### Searching crystals of space group R-3m for a given Fermi velocity

The target is a Fermi velocity of 2.98 ×10⁵ m/s, with a tolerance of 0.20 ×10⁵ m/s, among 10 crystals of space group R-3m. Each candidate is calculated separately with LDA in CP2K 2026.2. The crystal structures were relaxed with PBE beforehand, and these calculations use those geometries. Every candidate has a known mean atomic mass, shown in the following table.

| candidate | mean atomic mass (u) |
|---|---|
| Ni2H | 39.5 |
| FeCo | 57.4 |
| AlInBi2 | 139.9 |
| TiAlC2 | 24.7 |
| AlNi | 42.8 |
| GaInP2 | 61.6 |
| CrMoC2 | 43.0 |
| Zr2CN | 52.1 |
| MgFeO2 | 28.0 |
| Ti2PN | 35.2 |

In earlier results for crystals of space group R-3m, the mean atomic mass and the Fermi velocity mostly rise together. A higher mean atomic mass therefore points to a higher Fermi velocity, and that guides the choice. I started with AlInBi2 and got a Fermi velocity of 8.05 ×10⁵ m/s. The last result lies above the target. Going to a lower mean atomic mass, the choice is FeCo with 57.4 u, giving 2.91 ×10⁵ m/s. The value is acceptably close to 2.98 ×10⁵ m/s, which makes this crystal the answer.